A crystal with a minimum direct gap of 1.081 eV, within a tolerance of 0.090 eV, is sought among 15 crystals of space group Cm. Calculations are performed one crystal at a time, with HSE06@PBE in GPAW. Prior to these calculations, the structures had been relaxed using PBE.

The mean atomic mass of each candidate is already known and is listed below.

| candidate | mean atomic mass (u) |
|---|---|
| Cd6Te5S | 112.04 |
| Zn3Te2S | 80.57 |
| Cd4SeS3 | 78.10 |
| Ge6TeSe3S2 | 72.03 |
| MgZn5Te6 | 93.07 |
| Si4Ge | 36.99 |
| MgZn5Se6 | 68.75 |
| ZrTa2CdO8 | 57.79 |
| Ca2Mg4Bi3P | 83.53 |
| YAl3In4N8 | 46.32 |
| YAlGa2N4 | 38.92 |
| Zn4Te2SeS | 78.47 |
| Mg3Zn3Se5S | 58.00 |
| BiSb3Te4Se2 | 124.26 |
| Al5Sb2As2P | 55.92 |

The choice of candidates is guided by earlier results for crystals of space group Cm, in which a higher mean atomic mass mostly goes with a smaller minimum direct gap.

Starting with Si4Ge, a value of 1.511 eV was obtained.

Since the value was above the target, YAl3In4N8 was tried next, with a higher mean atomic mass of 46.32 u. The result was 1.855 eV.

The value obtained for YAl3In4N8 runs counter to the rule of thumb, indicating that the mean atomic mass is not all that matters. The search is therefore continued. To bring the value down, the search moved to a higher mean atomic mass: MgZn5Se6, with 68.75 u, gave 2.280 eV.

Contrary to expectation, MgZn5Se6 gave a result further from the target, so the mean atomic mass cannot serve as the sole guide. Further candidates are considered. As the last result is too high, MgZn5Te6, with a higher mean atomic mass (93.07 u), was calculated next and gave 1.956 eV.

To bring the value down, the search moved to a higher mean atomic mass: Cd6Te5S, with 112.04 u, gave 1.104 eV.

The target of 1.081 eV is thereby met within the tolerance, and this crystal is identified as the one sought.